The search covers 12 crystals of three elements, with a target effective electron mass of 0.340 mₑ and a tolerance of 0.030 mₑ. The effective electron mass of one candidate at a time is calculated with PBEsol in VASP 6.6.1. The band gap of each candidate is known from earlier calculations and is listed below.

```
candidate,structure,band gap (eV)
Mg4ZnO5,C2/m,3.434
AlBN2,C2,2.598
BaPb3Te4,Pm-3m,0.887
CdPb3F8,Pm-3m,4.101
Zr3Sn3N8,R3,1.076
SrZrO3,Cmcm,3.529
Rb2CO3,P6_3/mcm,3.817
Mg3CdO4,C2/m,2.327
NaBCl4,Cmcm,5.454
Zn3P2O8,P2_1/c,3.589
RuSO,Pmn2_1,1.261
LiSbTe2,R-3m,0.667
```

As a guide, earlier data on crystals of three elements show that the effective electron mass is mostly larger for those whose band gap is larger.

The first candidate is Zn3P2O8, with a calculated effective electron mass of 0.427 mₑ. This is above the target, so the next candidate has a smaller band gap: Mg4ZnO5, with a band gap of 3.434 eV. It gives 0.321 mₑ. This lies inside the tolerance, which identifies this crystal as the one sought.